At what pressure does the minimum optical phonon frequency of NiSb (NiAs type) come to 157 cm⁻¹, within a tolerance of 2 cm⁻¹? Calculations with PBEsol in the unnamed plane-wave code are used to find out. For this question the available runs cover 0, 5, 10, 15 and 20 GPa only.

At 0 GPa, the starting point, the calculation yields 133 cm⁻¹. The opening run sat at the end of the available range and fell short of the target. Only one direction is left to try, so 10 GPa follows, with a result of 158 cm⁻¹. This meets the target of 157 cm⁻¹ within the tolerance, and the search is complete.